### Screening crystals that contain mercury for a target mean nearest-neighbour distance

Which of 12 crystals that contain mercury has a mean nearest-neighbour distance of 2.5388 Å, within 0.0300 Å? The mean nearest-neighbour distance is calculated for one candidate at a time, with SevenNet-l3i5 in SevenNet 0.13.0.

The candidates and their known mean atomic masses are listed below.

| candidate | mean atomic mass (u) |
|---|---|
| Cd2Hg2SeS3 (P3m1) | 100.1 |
| MgCd2Hg3Te6 (P3m1) | 134.7 |
| MgZn2HgS4 (P3m1) | 60.5 |
| MnHg (CsCl type) | 127.8 |
| AlGaHg2O4 (P-3m1) | 70.2 |
| Zn5HgSe6 (Pm) | 83.4 |
| Ca2MgCd2HgO6 (Cm) | 52.2 |
| ZnHgTeSe (R3m) | 118.1 |
| Li2Hg2Sn2Sb3As (Fmm2) | 109.3 |
| MgCd2Hg3S6 (P3m1) | 86.9 |
| GaHgSbSe (R3m) | 117.8 |
| AgHgAsS3 (Cc) | 79.9 |

Among crystals that contain mercury, a higher mean atomic mass mostly goes with a larger mean nearest-neighbour distance. This follows from earlier results and guides the search.

For AgHgAsS3, the first candidate, the calculated mean nearest-neighbour distance is 2.3745 Å. Since the value is too low, we move to a higher mean atomic mass. The candidate is MgCd2Hg3S6 (86.9 u), which gives 2.5564 Å. This crystal is the one we looked for. The search ends here.